Search over pressure for SrCaSn2O6 (P4/mmm). Goal: volume per atom = 13.2 Å³ within 0.1 Å³. Runs: MACE-MPA-0, MACE. Runs are available only at 0, 1.5, 3 and 6 GPa.

Run 1, at 3 GPa: 13.4 Å³. Because pressure lowers the volume per atom, a value that is too high calls for a step toward 6 GPa. Run at 6 GPa: 13.2 Å³. That meets the tolerance. No further runs needed.